To establish the biaxial strain in the (010) plane at which the density of Si3GeSn2N8 (Pm) equaled 4.764 g/cm³ to within 0.010 g/cm³, a series of PBE calculations was run in VASP. Only the settings -3, -2, -1 and 0 % were available for the calculations.

We started at 0 % and obtained 4.687 g/cm³. The next step followed from the fact that stretching a crystal usually lowers its density. Given that the value so far was too low, -2 % was evaluated and produced 4.844 g/cm³.

Drawing a straight line through the last two points gave an estimate of about -1.0 %. The nearest available setting was -1 %, which gave 4.764 g/cm³. With this value within the tolerance, the search ended.